Search of crystals that contain antimony for a specified value of minimum optical phonon frequency

The aim is to identify which of 11 crystals that contain antimony has a minimum optical phonon frequency of 77.7 cm⁻¹, within 3.0 cm⁻¹. The minimum optical phonon frequency is calculated for one candidate at a time, using PET-OMAD-S in UPET. Values of the bulk modulus from earlier calculations are available for each candidate and are shown in the table below.

```
candidate,structure,bulk modulus (GPa)
InNiSb,half-Heusler,89.3
Al4SbP2N,Pmm2,84.6
Ca3SbN,Pm-3m,60.3
AlGa3SbAs3,Pmm2,58.2
GaBSbP,R3m,86.6
Ga4SbAs2N,Pmm2,75.5
In6SbAs2P3,P-4m2,55.1
CuAgPdSb,P3m1,97.8
AlIn5Sb4P2,P3m1,47.7
TaNb3Sb2As2,Cm,146.8
AlGa3Sb4,R3m,48.3
```

For crystals that contain antimony, previous results indicate that the minimum optical phonon frequency is mostly higher where the bulk modulus is higher. The next candidate is chosen on this basis. The search begins with Ga4SbAs2N. Its minimum optical phonon frequency is calculated to be 49.4 cm⁻¹. As the result is too low, a candidate with a higher bulk modulus is taken next. For CuAgPdSb (97.8 GPa), the calculation gives 78.4 cm⁻¹. The value agrees with the target of 77.7 cm⁻¹ within the tolerance, so this crystal is the one being looked for.